Finding the pressure that gives SiGe (Cm) a chosen lattice parameter a

Calculations with PBE in CP2K 2026.2 are used to find out at which pressure the lattice parameter a of SiGe (Cm) equals 13.15 Å, within 0.01 Å. Only the following settings are available for runs: 0, 0.5, 1 and 1.5 GPa.

The first run, at 1.5 GPa, gives 13.06 Å. The value so far is too low. Since pressure usually shortens the lattice parameters, the next setting should be 1 GPa. The run at 1 GPa gives 13.09 Å. Drawing a straight line through the last two results, we expect the target near 0.00 GPa. We run at 0 GPa, the closest setting available, and obtain 13.15 Å. This result is close enough to the target of 13.15 Å, and we stop here after three runs.